Goal: find the biaxial strain in the (001) plane at which the band gap of K2Te (antifluorite) reaches 2.591 eV, within 0.002 eV. Calculations with r2SCAN in VASP are used to answer this. We can run at -2, -1, 0, +1 and +2 %, with nothing in between.

Starting point 0 % yields 2.587 eV. The value lies below the target. Since one run cannot tell which direction helps, a second is made at +1 %, with 2.542 eV.

Wrong direction. Switching to the other side, -2 % gives 2.604 eV. The target should fall at about -1.4 %, going by a straight line through the last two runs. -1 % is the nearest available choice and gives 2.597 eV. No setting meets the tolerance. -1 % and 0 % are neighbours and bracket 2.591 eV, yet both miss. The nearer one is 0 %, with 2.587 eV. Linear interpolation puts the target at roughly -0.4 %.